# Finding the biaxial strain in the (0001) plane that gives Ga2BAs3 (P3m1) a chosen mean nearest-neighbour distance

I tried to determine the biaxial strain in the (0001) plane at which Ga2BAs3 (P3m1) reaches a mean nearest-neighbour distance of 2.2563 Å, allowing a deviation of 0.0010 Å. All runs were done with r2SCAN in GPAW 26.7.0. I could only run the calculations at -1, 0, +1 and +2 %.

At +2 %, where I began, the value came out as 2.2853 Å. The value so far was too high. Since stretching a crystal usually moves its atoms apart, I moved to 0 %, which gave 2.2660 Å. I drew a straight line through my last two results, which crosses the target near -1.0 %. The nearest setting available was -1 %, giving 2.2567 Å. That is close enough to the target of 2.2563 Å, and the search ended after three runs.

The table below lists all of my runs in the order I made them.

| strain (%) | mean nearest-neighbour distance (Å) |
|---|---|
| 2 | 2.2853 |
| 0 | 2.2660 |
| -1 | 2.2567 |